## Volume per atom of Nb2AsP (Pc) as a function of strain along [001] under uniaxial stress

The question addressed here is at which strain along [001] under uniaxial stress the volume per atom of Nb2AsP (Pc) comes to 16.434 Å³, allowing a deviation of 0.009 Å³. Calculations with MACE-MPA-0, run in MACE 0.3.16, are used to answer it. Calculations in this data set can be run only at -0.75, 0, +0.75 and +1.5 %, and no intermediate settings are available.

Starting at +0.75 %, the value obtained is 16.555 Å³. The value so far was too high, and since stretching a crystal usually gives it more volume, the search moved to -0.75 %, which gave 16.438 Å³. That result lies close enough to the target of 16.434 Å³, and no further runs were needed.